Search over biaxial strain in the (001) plane for a given volume per atom of ZrHfO4 (Pc)

This part of the data set records a search for the biaxial strain in the (001) plane that brings the volume per atom of ZrHfO4 (Pc) to 10.88 Å³, to within 0.01 Å³, using calculations with PBEsol in GPAW. Runs can be carried out at -1.5, -1, -0.5 and 0 % and at no other settings.

The first run, at 0 %, gives 11.10 Å³. The result up to here was too high. Given that stretching a crystal usually gives it more volume, the appropriate next setting was -0.5 %, and it gave 11.02 Å³. Drawing a straight line through the two most recent results puts the target at about -1.37 %. The closest setting that can be used is -1.5 %, which gives 10.88 Å³. The run at -1.5 % gives 10.88 Å³, which meets the target of 10.88 Å³. In all, three runs were needed.